**Searching crystals that contain lead for a chosen band gap**

The question is which of 12 crystals that contain lead reaches a band gap of 2.26 eV, to within 0.10 eV. Each candidate is calculated separately with PBEsol, using CP2K 2026.2. The table below lists the mean nearest-neighbour distance for each candidate. These values come from earlier calculations.

| candidate | structure | mean nearest-neighbour distance (Å) |
|---|---|---|
| TiSnPb2O6 | R3m | 2.0998 |
| Ni3Pb | Cu3Au type | 2.6890 |
| CdPbSe2 | P3m1 | 2.7286 |
| HfPbO3 | Amm2 | 2.1263 |
| Si4Ge4PbC | Cm | 2.2652 |
| AgPb3 | Cu3Au type | 3.4034 |
| LuTaPb2O6 | R3 | 2.0947 |
| VPb3 | Pm-3n | 3.0897 |
| PbZrO3 | R3m | 2.1261 |
| ZrHf2Pb3O9 | Cmmm | 2.2071 |
| WMoPb2O8 | I-4 | 1.9296 |
| Pb4TeSeS2 | P3m1 | 2.9292 |

To decide which candidate to try, we use what is known about crystals that contain lead. Earlier results show that those with a larger mean nearest-neighbour distance mostly have a smaller band gap. The first calculation is for HfPbO3 and gives 2.49 eV. This is too high, so the next candidate should have a larger mean nearest-neighbour distance. We take ZrHf2Pb3O9, whose mean nearest-neighbour distance is 2.2071 Å. It gives 2.32 eV. This crystal meets the target of 2.26 eV within the tolerance. The search ends here, after two runs.